**The strain along [100] under uniaxial stress that gives TaNbCN (Pm) a chosen volume per atom**

At what strain along [100] under uniaxial stress does the volume per atom of TaNbCN (Pm) come to 13.60 Å³, within a tolerance of 0.01 Å³? Calculations with r2SCAN in GPAW are used to find out. Calculations for this entry are available only at -3, -1.5, 0, +1.5 and +3 %.

Starting at 0 %, the calculation gives 13.54 Å³. The value so far is too low, and since stretching a crystal usually gives it more volume, the next setting to try is +3 %, which gives 13.65 Å³.

A straight line through the last two runs reaches the target at about +1.6 %. The nearest available setting is +1.5 %, which gives 13.60 Å³. The value is close enough to the target of 13.60 Å³, which ends the search after three runs.

The table that follows lists each of these runs in turn, in the order they were made.

| strain (%) | volume per atom (Å³) |
|---|---|
| 0 | 13.54 |
| 3 | 13.65 |
| 1.5 | 13.60 |